The task: among 13 crystals of space group I-42m, find one with a band gap of 1.551 eV, give or take 0.060 eV. Each candidate is calculated separately with PBEsol, using GPAW 26.7.0. A relaxation with r2SCAN provided the crystal structures for these calculations. We already know the mean atomic mass of every candidate, as listed below.

\begin{tabular}{lr}
\hline
candidate & mean atomic mass (u) \\
\hline
CdCu2SnSe4 & 84.3 \\
ZrCdCu2Se4 & 80.8 \\
BeAl2SiP4 & 26.9 \\
Cu3SbSe4 & 78.5 \\
ZrHf2GeO8 & 54.1 \\
CdCu2SiTe4 & 97.2 \\
Cu3BiTe4 & 113.8 \\
BeCd3S4 & 59.3 \\
Sc2CuAgS4 & 48.7 \\
Cu2HgSiSe4 & 84.0 \\
MgCd3S4 & 61.2 \\
Cu2HgGeTe4 & 113.8 \\
Zn2AlCuS4 & 43.7 \\
\hline
\end{tabular}

Among crystals of space group I-42m, a higher mean atomic mass has mostly gone with a smaller band gap in earlier results, which tells us where to look. The first candidate is Cu2HgSiSe4. Its band gap comes out as 0.000 eV. Since the result is too low, Sc2CuAgS4 comes next. Its mean atomic mass of 48.7 u is lower. The calculation gives 1.385 eV. Using a linear estimate through the last two points, we aim for a mean atomic mass of about 44.5 u. That leads us to Zn2AlCuS4, with 43.7 u, and the result is 1.582 eV. The result is close enough, so the search can stop here with this crystal.